Suppose we want the band gap of ZnCdTe2 (P3m1) to be 0.558 eV, give or take 0.005 eV. What strain along [11-20] under uniaxial stress is needed? Calculations with PBE, using VASP 6.6.1, will tell us. You cannot pick any setting you like, though. A run can be carried out at -3, -2, -1 and 0 % only.

We begin at 0 %, which gives 0.619 eV. Our first run sat at one end of the range of settings, and the value it gave was too high. The only way forward is towards the other end, so we try -1 % next and obtain 0.591 eV. The last two runs define a straight line, which crosses the target near -2.2 %. The closest setting on offer is -2 %. It gives 0.559 eV. This is near enough to 0.558 eV, so we stop after three runs.